### Search for the shear strain between [110] and [001] that yields a specified mean nearest-neighbour distance in BaSnO3 (cubic perovskite)

The shear strain between [110] and [001] at which the mean nearest-neighbour distance of BaSnO3 (cubic perovskite) reaches 2.228 Å, within 0.001 Å, is determined from calculations with r2SCAN in the unnamed code. Only the settings 0, +1.5, +3 and +4.5 % could be sampled in the runs.

The first calculation, at 0 %, gives 2.237 Å. A value that was too high was obtained at the extreme setting used first, so that only one side of the range was left to be searched. The calculation with +3 % gave 2.231 Å. Assuming a linear dependence between the last two points, the target would be reached at about +4.5 %. At +4.5 %, the nearest setting available, 2.228 Å is obtained. This meets the target: at +4.5 %, 2.228 Å is obtained.